Target: a strain normal to the plane of -2.23 % (tolerance 0.20 %) for Sb2Te3 (R-3m), to be reached by adjusting the biaxial strain in the (0001) plane. Method r2SCAN+D3(BJ), code VASP 6.6.1. Runs are possible at -2, -1, +1 and +2 % only.

Run 1, at -1 %: 1.10 %. Because a crystal that is stretched in a plane usually gets thinner across it, a value that is too high calls for a move toward +2 %. That run gives -2.34 %. This is within the tolerance, and the search ends after two runs. Exactly -2.23 % corresponds to roughly +1.90 %, interpolated between the runs.